Thickness of a hydrogen-capped film with (111) faces required for a target minimum direct gap in C (diamond)

The target is a minimum direct gap of 3.27 eV for C (diamond), within 0.02 eV, and the setting to be found is the thickness of a hydrogen-capped film with (111) faces. All runs use HSE06@PBE in GPAW. The calculations were performed on crystal structures previously relaxed with PBE. Calculations can be run only at the following settings: 6.2, 10.3, 14.4 and 18.6 Å.

The search begins at 14.4 Å. The result is 3.32 eV.

That is above the target, but one point does not tell which way to go. A run at 6.2 Å gives 3.67 eV.

The result moved away from the target. The next run therefore goes to the other side, at 18.6 Å, and gives 3.26 eV.

With this result inside the tolerance, the search for 3.27 eV is complete after three runs.